Picking one of the crystals of space group P4/mmm that contain selenium by its maximum zone-centre phonon frequency without LO shift

Here the question was which of 11 crystals of space group P4/mmm that contain selenium reaches a maximum zone-centre phonon frequency without LO shift of 89.5 cm⁻¹, to within 10.0 cm⁻¹. The candidates were done one after another with SevenNet-0 in SevenNet.

Previous calculations provide the volume per atom of all candidates, as follows:

| candidate | volume per atom (Å³) |
|---|---|
| Zr2SeN | 16.32 |
| LuPb2AsSe6 | 28.27 |
| CaCuSe2 | 23.20 |
| In2TeSe | 28.79 |
| Sn2SeS | 26.42 |
| SrEuSe2 | 30.37 |
| LaTiSeO2 | 16.56 |
| Sr6SeCN2 | 26.01 |
| CdSnSe2 | 25.61 |
| Pb2SeS | 28.57 |
| HfRuSe4 | 20.78 |

Earlier results for crystals of space group P4/mmm that contain selenium show that those with a larger volume per atom mostly have a lower maximum zone-centre phonon frequency without LO shift. That gives a sensible way to choose which candidate to try. The search begins with Sn2SeS. Its maximum zone-centre phonon frequency without LO shift is 69.1 cm⁻¹. The value is too low. Going to a smaller volume per atom leads to CdSnSe2 at 25.61 Å³, which gives 91.0 cm⁻¹. This is close enough to the target of 89.5 cm⁻¹, so the search ends here, after two runs.